## Crystals of space group R-3m: selection by effective hole mass

Which of 11 crystals of space group R-3m has an effective hole mass of 0.465 mₑ, within 0.030 mₑ? The effective hole mass is calculated for one candidate at a time with PBE in CP2K. The geometries were taken from an earlier relaxation with PBEsol. The table below lists the minimum direct gap for each candidate, taken from earlier calculations.

\begin{tabular}{lr}
\hline
candidate & minimum direct gap (eV) \\
\hline
Mg3Zn2O5 & 2.829 \\
MgZnO2 & 2.853 \\
Y4InN5 & 1.137 \\
SiGe5N8 & 2.198 \\
CdPb3S4 & 0.519 \\
Sc2Ga2InN5 & 2.199 \\
Y2ScGaN4 & 1.398 \\
Li2HCl & 4.115 \\
Y3In2N5 & 1.045 \\
Sc3Ga2N5 & 1.600 \\
Cs3RbI2Br2 & 3.982 \\
\hline
\end{tabular}

Earlier results for crystals of space group R-3m show that those with a larger minimum direct gap mostly have a larger effective hole mass. This guides the choice of candidate.

The search begins with SiGe5N8, which gives 0.775 mₑ.

The value lies above the target, so Y2ScGaN4, whose minimum direct gap of 1.398 eV is smaller, is calculated next, giving 0.573 mₑ.

Linear estimation from the last two results points to a minimum direct gap near 0.970 eV. Y3In2N5, whose minimum direct gap is 1.045 eV, is the closest left, and it gives 0.440 mₑ.

This crystal meets the target within the tolerance and is the one sought, found after three runs.